Which of these 9 crystals with the rock-salt structure that contain sulfur has a Fermi velocity of 2.0 ×10⁵ m/s, to within 0.2 ×10⁵ m/s? To find out, we calculate the Fermi velocity for one candidate at a time, using PBEsol in GPAW 26.7.0.

The table below lists the mean atomic mass of each candidate, which is already known:

| candidate | mean atomic mass (u) |
|---|---|
| GaS | 50.9 |
| NaS | 27.5 |
| LaS | 85.5 |
| ScS | 38.5 |
| AuS | 114.5 |
| ZnS | 48.7 |
| MnS | 43.5 |
| CuS | 47.8 |
| NiS | 45.4 |

Earlier calculations on crystals with the rock-salt structure that contain sulfur show a trend that guides our choice: crystals of this kind with a higher mean atomic mass mostly have a higher Fermi velocity.

To begin, we calculate AuS and obtain a Fermi velocity of 10.2 ×10⁵ m/s.

The result is above the target. Moving to a lower mean atomic mass leads to ScS, whose mean atomic mass is 38.5 u. The calculation gives 7.6 ×10⁵ m/s.

Since the value exceeds the target, the next candidate should have a lower mean atomic mass. The calculation for NaS, whose mean atomic mass is 27.5 u, gives 2.1 ×10⁵ m/s.

This lies close enough to 2.0 ×10⁵ m/s, so the search ends with this crystal after three runs.